# Selecting among bromine-doped crystals by substitution energy

Among 9 bromine-doped crystals, the one with a substitution energy of -0.320 eV, within 0.050 eV, was sought by calculating one candidate after another with r2SCAN+D3(BJ) in VASP.

For each candidate, the distance to the site's neighbours is already known from previous calculations and is shown below.

```
candidate  crystal structure                      defect  mean distance to neighbours (Å)
GaTe                   P-6m2  Br-doped, cell of 32 atoms                            2.716
WMo3Se2S6               Pmm2  Br-doped, cell of 24 atoms                            2.624
WSnSeS3                 P3m1  Br-doped, cell of 24 atoms                            2.638
PtTe                    R-3m  Br-doped, cell of 28 atoms                            2.639
GaTlTeSe                 R3m  Br-doped, cell of 28 atoms                            2.695
TaSn2SeS5               P3m1  Br-doped, cell of 36 atoms                            2.831
W4TeSe6S                P3m1  Br-doped, cell of 48 atoms                            2.643
WSeS                   P-3m1  Br-doped, cell of 24 atoms                            2.645
ZrTiSe2S2               P3m1  Br-doped, cell of 24 atoms                            2.707
```

Among bromine-doped crystals, a larger distance to the site's neighbours has mostly gone along with a lower substitution energy in earlier results, which served as a guide in this search.

1. The first candidate is Br-doped PtTe, whose substitution energy comes out as 0.337 eV.
2. Since the result lies above the target, the next candidate has a larger distance to the site's neighbours. It is Br-doped ZrTiSe2S2, at 2.707 Å, and it gives -0.208 eV.
3. From a straight line through the last two results, the target should lie at a distance to the site's neighbours of about 2.721 Å. Among the remaining crystals, Br-doped GaTe, at 2.716 Å, is closest and gives 0.540 eV.
4. The value for Br-doped GaTe runs counter to the rule of thumb and moves away from the target, so the distance to the site's neighbours alone does not settle the matter, and the search continues. Being too high, the result leads to Br-doped TaSn2SeS5, a candidate with a larger distance to the site's neighbours of 2.831 Å. Its calculation gives -0.319 eV.

The value is close enough to -0.320 eV to identify this crystal as the one sought, after four runs.